Searching crystals with the zinc-blende structure for a set minimum direct gap

Which of 10 crystals with the zinc-blende structure had a minimum direct gap of 2.189 eV, within 0.090 eV? We calculated one candidate after another with G0W0@PBEsol in VASP. Structural relaxation had been done separately, with r2SCAN. The mean atomic mass was already known for each candidate and is listed below.

\begin{tabular}{lr}
\hline
candidate & mean atomic mass (u) \\
\hline
GeC & 42.32 \\
AlAs & 50.95 \\
GaN & 41.87 \\
AlP & 28.98 \\
ZnTe & 96.49 \\
MgSe & 51.64 \\
AlN & 20.49 \\
CdTe & 120.00 \\
SiGe & 50.36 \\
AlSb & 74.37 \\
\hline
\end{tabular}

The choice was guided by earlier results for crystals with the zinc-blende structure: a higher mean atomic mass mostly went with a smaller minimum direct gap.

The first candidate was GaN, with a minimum direct gap of 2.916 eV. To bring the value down, we picked MgSe, with a higher mean atomic mass of 51.64 u, and obtained 4.054 eV. For MgSe, the value went the wrong way, which showed that the mean atomic mass was not the only factor. We carried on. To bring the value down, we picked ZnTe, with a higher mean atomic mass of 96.49 u, and obtained 2.142 eV. It met the target of 2.189 eV, so no further crystals were examined.